# Search over biaxial strain in the (001) plane for the volume per atom of MoGe2 (Pnma)

At which biaxial strain in the (001) plane does the volume per atom of MoGe2 (Pnma) reach 16.4 Å³, within 0.1 Å³? Calculations with SevenNet-0 in SevenNet 0.13.0 answer this. The available settings are limited to -3, -1.5, 0, +1.5 and +3 %.

The run at 0 % comes first and gives 16.1 Å³. It is known that stretching a crystal usually gives it more volume. The value so far being too low, +1.5 % was chosen next and gave 16.4 Å³. The value is close enough to the target, so no further run is needed. The search took two runs.